Here I try to find, out of 8 crystals that contain nitrogen, one whose effective electron mass is 0.48 mₑ within 0.01 mₑ. Each candidate is calculated separately with revPBE+D3(BJ) in CP2K. I list below the band gap of each candidate, as known from earlier calculations.

\begin{tabular}{lrr}
\hline
candidate & structure & band gap (eV) \\
\hline
Ca4SbBr2N & I-4m2 & 1.7 \\
Ge2N2O & Cmc2\_1 & 2.8 \\
ZnSiN2 & P3m1 & 0.9 \\
Si2N2O & Cmc2\_1 & 5.5 \\
Si2PbN4 & Cc & 1.0 \\
GaAlN2 & R3m & 2.8 \\
Zn3N2O8 & P2\_1/c & 3.0 \\
Ga4InN5 & I-4m2 & 1.0 \\
\hline
\end{tabular}

In earlier results for crystals that contain nitrogen, the effective electron mass mostly rises with the band gap, so a larger band gap points to a larger effective electron mass. I picked candidates on that basis. My first calculation is for Zn3N2O8 and gives 0.40 mₑ. The last result falls short, so I turn to Si2N2O, whose band gap of 5.5 eV is larger. This gives 0.47 mₑ. This is the crystal I was looking for.